### A crystal with the wanted Young's modulus among elemental crystals

Using LAMMPS with MEAM, candidates among 13 elemental crystals are calculated one by one until one has a Young's modulus of 143.1 GPa, within 30.0 GPa.

The table below gives the volume per atom of the candidates as found in earlier calculations.

```
candidate  structure  volume per atom (Å³)
Li               fcc                 21.25
Pd          P6_3/mmc                 14.72
Cr               bcc                 11.96
C            diamond                  5.62
C           P6_3/mmc                  5.63
Co               bcc                 11.07
Mg               hcp                 23.17
Li               hcp                 21.26
Ir               fcc                 14.16
Co               fcc                 11.06
Pt               hcp                 15.05
Si           diamond                 19.98
Ir               hcp                 14.17
```

Among elemental crystals, a larger volume per atom mostly goes with a lower Young's modulus, according to earlier results. The choice follows this.

The first calculation, for C (P6_3/mmc), gives 732.1 GPa. Since the value is too high, a crystal with a larger volume per atom is chosen next. This is Si, with 19.98 Å³, and it gives 159.9 GPa. This crystal fits the target, and the search ends after two runs.